Among 12 crystals of four elements, we look for a density of 7.268 g/cm³ within 0.100 g/cm³. Candidates are run one after another, with PET-OMAD-S in UPET. We already have the mean atomic mass for each crystal, listed below.

\begin{tabular}{lr}
\hline
candidate & mean atomic mass (u) \\
\hline
AlGa4InAs6 (Cm) & 72.52 \\
SrAl2CdSb (P3m1) & 75.15 \\
GaInSbP (P4mm) & 84.32 \\
AlIn4BP6 (P3m1) & 56.91 \\
MgSn2Pb3Te6 (C2/m) & 137.41 \\
YScAl4N6 (Cm) & 27.15 \\
Ta2Nb2SiC3 (R3m) & 76.48 \\
ZnCd2TeS2 (P3m1) & 80.32 \\
In7SbAs5P (R3m) & 95.08 \\
AlGa4In3As8 (Pm) & 78.11 \\
Ti3NbSi2Ge2 (Pmmm) & 54.74 \\
Si3GeSnC3 (C2) & 38.95 \\
\hline
\end{tabular}

In crystals of four elements, a higher density mostly goes with a higher mean atomic mass, according to earlier results. This guides the search.

First candidate: AlGa4InAs6, with 5.099 g/cm³.

Too low. Next is In7SbAs5P, whose mean atomic mass is higher, at 95.08 u. The result is 5.505 g/cm³.

Below target. MgSn2Pb3Te6 has a higher mean atomic mass, 137.41 u, and gives 7.279 g/cm³.

So MgSn2Pb3Te6 is the answer, with 7.279 g/cm³. It took three runs.